The mean nearest-neighbour distance of crystals of space group P6/mmm and the search for a target value

This section describes a search among 11 crystals of space group P6/mmm for a mean nearest-neighbour distance of 2.6422 Å, allowing 0.0200 Å. Candidates are calculated one at a time with PBEsol in VASP. For every candidate we already know the mean atomic mass, as given in the following table.

```
candidate  mean atomic mass (u)
BaAl9Fe2                   41.0
CaSi2                      32.1
Hf4Al3                    113.6
LuCu5                      82.1
LaGa2                      92.8
CrB2                       24.5
LaCu5                      76.1
Li3P                       12.9
Lu2O3                      79.6
SmRu3Si2                   85.0
In2Ni3Sb                   87.9
```

We know from earlier results that, within crystals of space group P6/mmm, a higher mean atomic mass usually comes with a larger mean nearest-neighbour distance, and we let this guide the choice.

Our first calculation is for Lu2O3, and the result is 2.2068 Å. This is too low, so the next candidate should have a higher mean atomic mass. We take Hf4Al3, with a mean atomic mass of 113.6 u, and obtain 2.7496 Å. Since the value is too high, we choose LaGa2, which has a lower mean atomic mass of 92.8 u. The calculation yields 2.7443 Å. Too high. Following the rule of thumb, we move to a lower mean atomic mass and calculate LuCu5 (82.1 u), which gives 2.5208 Å. If the value changed linearly with the mean atomic mass, the target would lie at about 87.9 u. Of the candidates still open, In2Ni3Sb (87.9 u) is the closest, and it gives 2.6003 Å. At this point the search has come up empty. Read through the rule that steered the search, the results so far suggest that the crystal we want should have a mean atomic mass between 87.9 u and 92.8 u. None of the candidates we have not yet tried has a value in that window. Of all the crystals computed, In2Ni3Sb came closest, at 2.6003 Å.